# Share of Ga replaced by Al needed for a target volume per atom in Ga3InO6 (Cm)

At which share of Ga replaced by Al does the volume per atom of Ga3InO6 (Cm) reach 11.688 Å³, within 0.090 Å³? Calculations with MACE-MPA-0 in MACE 0.3.16 answer this. The data set covers 0, 33.3, 66.7 and 100 % and no other settings.

First run: at 0 %, 11.876 Å³. The first run used a setting at one end of the range. Its result was too high. Only settings on one side are left. The next run uses 33.3 % and gives 11.443 Å³. The results for 0 % and 33.3 % lie on either side of 11.688 Å³. No setting lies between them. Neither result is within the tolerance. The best one is 0 %, which gives 11.876 Å³. A straight line gives about 14 % for the target.